**A crystal among crystals that contain phosphorus with the target effective hole mass**

I went looking among 9 crystals that contain phosphorus for one with an effective hole mass of 0.23 mₑ (tolerance 0.02 mₑ), running VASP with OFR2 on one candidate after another.

The table below lists the band gap of each candidate, which I took from earlier calculations.

| candidate | structure | band gap (eV) |
|---|---|---|
| Be2SiGeP4 | I-4 | 0.9 |
| KMg4As2P | P4/mmm | 1.3 |
| CsNa2P | Heusler | 1.1 |
| AlCdPS | R3m | 2.0 |
| CdSiP2 | I-42d | 1.4 |
| RbMg4As2P | P4/mmm | 1.4 |
| Ga3BP2N2 | P-4m2 | 0.3 |
| Be2SiGeAs2P2 | P1 | 0.8 |
| ScCdPS | R3m | 2.0 |

For crystals that contain phosphorus, previous results suggest that a larger band gap tends to mean a larger effective hole mass, and I picked candidates accordingly. I started with KMg4As2P, whose effective hole mass came out at 0.64 mₑ. The result exceeded the target, and a candidate with a smaller band gap was chosen, Be2SiGeAs2P2 at 0.8 eV. This gave 0.27 mₑ. Too high. Next I took Ga3BP2N2, whose band gap is smaller (0.3 eV), and got 0.24 mₑ. So this is the crystal I was looking for, and I stopped after three runs.